## Identification of a crystal with a given density from among crystals of space group P2/m

Using PBE+D3(BJ) in VASP, the density is calculated for one candidate after another, in order to find which of 10 crystals of space group P2/m reaches 6.745 g/cm³ within 0.100 g/cm³. The following table gives the mean atomic mass of all candidates, as known beforehand.

```
candidate   mean atomic mass (u)
TiSnSe4                     80.4
AlCuCl4                     38.7
VSn3S8                      55.3
ZrTiTaNbS8                  55.8
NbSnSe2S2                   72.3
VSnS4                       49.6
InAgH4O4                    29.1
BiSbSe3                    113.5
Bi2Se2S                    121.6
Hf2TiSnS8                   65.0
```

Earlier results for crystals of space group P2/m show that those with a higher mean atomic mass mostly have a higher density. This guides the choice of candidates. The search begins with AlCuCl4. Its density is calculated to be 3.110 g/cm³. Since the value is too low, a candidate with a higher mean atomic mass is chosen, namely Bi2Se2S (121.6 u). The calculation gives 7.374 g/cm³. The last two results, joined by a straight line, point to a mean atomic mass of about 109.4 u. The nearest candidate left is BiSbSe3 (113.5 u), which gives 6.939 g/cm³. Since the value is too high, a candidate with a lower mean atomic mass is chosen, namely TiSnSe4 (80.4 u). The calculation gives 5.719 g/cm³. Since the required mean atomic mass should lie between 80.4 u and 113.5 u, as the results and the guiding rule indicate, and since no untried candidate has a mean atomic mass in that interval, the search closes without a result. The closest value found was BiSbSe3's, 6.939 g/cm³.